Target: an in-plane stress of -0.7 GPa ± 0.1 GPa for Si3GeO8 (C2). The setting varied is biaxial strain in the (100) plane, and each run is a PET-OMat-S+D3(BJ) calculation in UPET. The available settings are limited to -2, -1, +1 and +2 %.

A first calculation at -2 % returns -1.0 GPa.

The value so far is too low. Since more stretching needs more tensile stress, the next run used +1 %, which gave 0.4 GPa.

The last two runs, joined by a straight line, point to about -1.4 %. Taking the nearest available setting, -1 %, gives -0.5 GPa.

The settings -2 % and -1 % are adjacent, and their results bracket -0.7 GPa. Neither is close enough, so no setting is accepted. The nearest result is -0.5 GPa, from -1 %, and a straight line between the two points crosses the target at about -1.4 %.

Each run mentioned above appears in the table that follows, listed in the order in which it was carried out.

```
strain (%)	in-plane stress (GPa)
-2	-1.0
1	0.4
-1	-0.5
```